Adjusting biaxial strain in the (110) plane to reach a target volume per atom in NaTaSO2 (P4/mmm)

The aim is to find the biaxial strain in the (110) plane at which the volume per atom of NaTaSO2 (P4/mmm) reaches 14.86 Å³, within 0.04 Å³, using LDA calculations in Quantum ESPRESSO 7.5. The available settings are -2, -1, 0, +1 and +2 %, and runs at settings in between are not possible.

At +1 %, the first result is 15.06 Å³.
The value so far is too high. Because stretching a crystal usually gives it more volume, the next run uses -1 %, which gives 14.67 Å³.
A straight line through the last two runs reaches the target at about 0.0 %. The nearest available setting is 0 %, which gives 14.86 Å³.
This lies within the tolerance, so the search ends here.